A search over strain along [010] under uniaxial stress for the wanted minimum direct gap of Ge3SnO8 (Cmmm)

Take Ge3SnO8 (Cmmm). We change its strain along [010] under uniaxial stress until the minimum direct gap is 3.044 eV, within 0.010 eV. The calculations are HSE06@PBE, done in GPAW. One point on the geometry. The structures come from an earlier relaxation with PBEsol. There are runs at -2.4, -1.2, 0, +1.2 and +2.4 %. Those are the only settings we can use.

The first run is at 0 %. It gives 2.978 eV. Too low. With only one point, the direction is unclear. A second run at −2.4 % gives 3.110 eV. Use the last two points for a linear estimate. That gives about −1.2 %. The available setting nearest to it is −1.2 %, with 3.043 eV. This is close enough to 3.044 eV. We are done, after three runs.

Every run described above is in the next table. The rows follow the order of the runs.

| strain (%) | minimum direct gap (eV) |
|---|---|
| 0 | 2.978 |
| −2.4 | 3.110 |
| −1.2 | 3.043 |